The task is to find, among 9 crystals of three elements, a crystal whose formation energy is -2.422 eV/atom to within 0.080 eV/atom. Each candidate is calculated in turn with SevenNet-0+D3(BJ), using SevenNet.

The following table shows the known mean atomic mass of all candidates.

| candidate | structure | mean atomic mass (u) |
|---|---|---|
| HfPdGe | half-Heusler | 119.18 |
| Sc2InN3 | Immm | 41.13 |
| Si3SnO8 | Cmmm | 27.58 |
| HfSiO4 | I4_1/amd | 45.10 |
| LiAgF2 | R-3m | 38.20 |
| LaAlO3 | I4/mcm | 42.78 |
| AgReO4 | I4_1/a | 59.68 |
| GaIn3O6 | R-3 | 51.02 |
| TiSi2O6 | C222 | 22.23 |

The choice of candidates is guided by earlier results for crystals of three elements, in which a higher mean atomic mass mostly comes with a higher formation energy.

Our first choice is Sc2InN3. Its formation energy is -1.393 eV/atom. The result lies above the target. Following the rule of thumb, we pick a crystal whose mean atomic mass is lower, namely TiSi2O6 (22.23 u), and obtain -2.889 eV/atom. From the last two results, a linear estimate gives a mean atomic mass of roughly 28.13 u. Among the candidates left, Si3SnO8 is nearest with 27.58 u. The result is -2.417 eV/atom. This is the crystal we wanted, found after three runs.